The target here is a band gap of 0.65 eV for YGaIn2N4 (Pm), accepted within 0.01 eV. Runs at different values of the pressure are calculated with PBEsol in Quantum ESPRESSO until one meets it. Only the settings 0, 1.5, 3 and 6 GPa can be computed.

Starting at 3 GPa, the calculation returns 0.72 eV. That is higher than needed. To find out which way to go, a second run is made at 0 GPa, with the result 0.66 eV. The search is complete after two runs, because this value is within the tolerance.